### Screening of crystals that contain molybdenum for a target formation energy

The question addressed was which of 10 crystals that contain molybdenum attains a formation energy of -1.01 eV/atom, within 0.03 eV/atom. The formation energy was calculated successively for single candidates, using rev-vdW-DF2 with VASP.

From earlier calculations, the following values of volume per atom are available for the candidates.

\begin{tabular}{lrr}
\hline
candidate & structure & volume per atom (Å³) \\
\hline
WMoS4 & Pmmn & 17.919 \\
HfWMo2S8 & P-6m2 & 18.769 \\
TiMoTe4 & P-6m2 & 26.101 \\
Mo4Se7S & P3m1 & 20.147 \\
W3MoS8 & Imm2 & 17.959 \\
TaMoTe3Se & P-3m1 & 24.797 \\
WMo3Te3Se5 & P3m1 & 22.212 \\
W3MoTe6S2 & Pm & 24.292 \\
W3MoSe3S5 & Pm & 19.021 \\
TiMoCl4 & P2/m & 18.855 \\
\hline
\end{tabular}

For crystals that contain molybdenum, it was found earlier that the formation energy is mostly higher where the volume per atom is larger. This trend is used in selecting candidates. The calculations began with W3MoTe6S2, whose formation energy came out as -0.31 eV/atom. Since the last result was too high, a candidate with a smaller volume per atom was taken. For WMoS4 (17.919 Å³), -1.01 eV/atom was obtained. The target of -1.01 eV/atom is thus met within the tolerance, and the search is concluded after two runs.